**The biaxial strain in the (0001) plane that gives Zn2Cd2SeS3 (P3m1) a chosen minimum direct gap**

For Zn2Cd2SeS3 (P3m1), the minimum direct gap depends on biaxial strain in the (0001) plane. The aim is a value of 1.80 eV, within 0.02 eV. The calculations are done with HSE06@PBE in GPAW 26.7.0. A separate method was used for the structures. They were relaxed with PBEsol first. The settings at which a calculation may be performed are restricted to -3, -1.5, 0, +1.5 and +3 %.

At 0 %, the first run yields 1.72 eV. Too low so far. One point cannot show the trend. The next run is at +1.5 %, and it gives 1.77 eV. A linear estimate puts the target near +2.4 %. The nearest setting available is +3 %. There the result is 1.81 eV. This result is within the tolerance. In total the search used three runs.